**Locating a given elastic constant C12 among crystals that contain aluminium**

The question addressed was which of 11 crystals that contain aluminium would have an elastic constant C12 of 101.75 GPa with a tolerance of 5.00 GPa. Calculations with PBEsol in VASP were performed on one candidate at a time.

The table below gives the formation energy of every candidate, as known from previous calculations.

```
candidate         structure  formation energy (eV/atom)
AlCd7                P4/mmm                       0.057
Al5Mo                P6_322                      −0.241
AlBN2                   R3m                      −1.068
Al2TeC                P-4m2                      −0.019
LaAl4                I4/mmm                      −0.342
Y2AlInN4               P3m1                      −1.056
Nb3AlRu2             P4/mmm                      −0.202
Y3AlP4                Pm-3m                      −1.204
YAlO3      cubic perovskite                      −3.343
Y3Mg2Al               P-3m1                      −0.225
Y2ScAlO6                 R3                      −3.448
```

For crystals that contain aluminium, previous results indicated that the formation energy and the elastic constant C12 mostly moved in opposite directions, those with a higher formation energy having a lower elastic constant C12. This informed the selection. Al2TeC was calculated first, and its elastic constant C12 was found to be 60.13 GPa. To raise the result, a candidate with a lower formation energy was selected, namely AlBN2 (−1.068 eV/atom). It gave 174.64 GPa. By a linear estimate from the two latest results, the target corresponds to a formation energy of about −0.400 eV/atom. The closest remaining candidate, LaAl4 at −0.342 eV/atom, yielded 61.97 GPa. Being too low, the result led to the choice of Y2AlInN4, a crystal with a lower formation energy of −1.056 eV/atom, which yielded 105.98 GPa. This crystal satisfied the requirement of 101.75 GPa, and the search closed after four runs.